The band gap of GeSn2N4 (P2_1/m) should come to 0.44 eV (tolerance 0.01 eV). The strain along [001] under uniaxial stress is varied, and each setting is calculated with PBEsol in VASP 6.6.1. The available settings are -1.5, 0, +1.5 and +3 %, and no others can be run.

The first setting tried is 0 %, which gives 0.54 eV. The value is above the target. To learn the direction, +1.5 % is tried next and gives 0.49 eV. Drawing a straight line through the two latest results points to roughly +3.0 %. At +3 %, the nearest setting, the value is 0.43 eV. Target reached, and the search ends after three runs.